**Band gap of YAlInN3 (I4mm) and the pressure required for a given value**

This entry determines, by calculations with PBEsol in GPAW, the pressure that brings the band gap of YAlInN3 (I4mm) to 0.979 eV within 0.006 eV. Results can be obtained at 0, 2.5, 5, 7.5 and 10 GPa and at no other setting.

At 0 GPa, the starting point, the result is 1.011 eV.

At the extreme setting used first, the value was too high. This leaves only the settings on one side to be tried. The run at 5 GPa gives 0.953 eV.

Linear estimation from the last two runs suggests 2.8 GPa. Taking the nearest available setting, 2.5 GPa, one obtains 0.982 eV.

The result meets the target within the tolerance, and the search stops here, after three runs.